Which value of the biaxial strain in the (110) plane brings K2Si2O5 (I4_1/a) to the wanted in-plane stress

To see where the in-plane stress of K2Si2O5 (I4_1/a) comes to -0.51 GPa within 0.10 GPa, I varied the biaxial strain in the (110) plane and calculated each case with PBEsol in Quantum ESPRESSO. Runs are possible only at -2, -1, +1 and +2 %.

My first run, at +2 %, gave 1.43 GPa. The last result was too high, and since more stretching needs more tensile stress, +1 % was the sensible next setting. That run gave 0.72 GPa. The last two runs, joined by a straight line, point to about -0.7 %. I went with -1 %, the closest I could do, which gave -0.57 GPa. This is close enough to -0.51 GPa, and the search ended with that run.